### Locating a wanted volume per atom among crystals of space group R-3m

The task is to find which of 12 crystals of space group R-3m has a volume per atom of 20.569 Å³, to within 0.700 Å³. Calculations with PET-MAD-S 1.6 in UPET give the volume per atom of one candidate at a time.

For every candidate, the mean atomic mass is available beforehand and appears in the table below.

| candidate | mean atomic mass (u) |
|---|---|
| Pd3Pb2As | 135 |
| TiTaSi2 | 71 |
| MgSiP2 | 29 |
| PbBi | 208 |
| LiYS2 | 40 |
| ZrTiO4 | 34 |
| ScTiN2 | 30 |
| As | 75 |
| Ta2SiC | 100 |
| MgPbSe2 | 97 |
| CoPdSi4 | 46 |
| KSn2As2 | 85 |

The search draws on a trend among crystals of space group R-3m: in earlier results, those with a higher mean atomic mass mostly show a larger volume per atom.

The first candidate is MgPbSe2, and its volume per atom is 24.886 Å³. Since the value is too high, the search moves to TiTaSi2, whose mean atomic mass is lower at 71 u. Its result is 16.474 Å³. The last two results, joined by a straight line, reach the target at a mean atomic mass of about 84 u. Next comes KSn2As2, the closest left at 85 u, which gives 28.140 Å³. A linear estimate calls for a mean atomic mass of about 76 u. The nearest candidate still untried is As, at 75 u, and its result is 19.963 Å³. The search therefore ends with this crystal, after four runs.